The task is to find the pressure at which Cs2InAuCl6 (Pmn2_1) has a volume per atom of 29.409 Å³, give or take 0.400 Å³. We use PBE in VASP 6.6.1 and try one setting after another. Only 0, 2, 4 and 8 GPa are available as settings for the runs, and any answer must be chosen from among them.

We begin with a first run at 0 GPa, which gives 33.528 Å³. With a value that is too high, we can use what physics tells us to pick the next setting. In this case pressure lowers the volume per atom, which points toward 2 GPa, and that setting gives 29.176 Å³. This is close enough to 29.409 Å³ to count as a match, so no further runs are needed. In total we made two runs.